Screening crystals that contain molybdenum for a chosen value of the mean nearest-neighbour distance

Among 12 crystals that contain molybdenum, we look for one with a mean nearest-neighbour distance of 2.692 Å, within 0.030 Å. Each candidate is calculated in turn, using PBEsol in VASP 6.6.1.

The candidates and their known mean atomic masses are as follows.

```
candidate,mean atomic mass (u)
TiCo8Mo3 (P-4m2),67.27
CrMo2CN2 (Imm2),47.32
Mo2C (Pbcn),67.97
NbCrMo (P3m1),80.28
NbMoSiC (Pmm2),57.24
CrMoN2 (R-3m),43.99
ZrMoTe8 (P422),120.80
TiMoSeS (P3m1),63.71
ZrCrMo2 (P2/m),83.78
MoH (P4_2/mmc),48.48
PtRhMo6 (P4/mmm),109.21
TaMoO4 (P2_1/c),56.82
```

We choose with a rule drawn from earlier results for crystals that contain molybdenum: a higher mean atomic mass mostly means a larger mean nearest-neighbour distance.

1. We calculate NbCrMo first and obtain 2.653 Å.
2. That is too low, so next we take a crystal with a higher mean atomic mass: ZrCrMo2, whose mean atomic mass is 83.78 u. It gives 2.655 Å.
3. Too low. The next candidate, PtRhMo6, has a higher mean atomic mass (109.21 u) and gives 2.759 Å.

The search ends without a match. On the results so far and the rule guiding the search, the crystal sought should have a mean atomic mass between 83.78 u and 109.21 u, yet none of the untried candidates falls in that range. The closest result was that of ZrCrMo2, at 2.655 Å.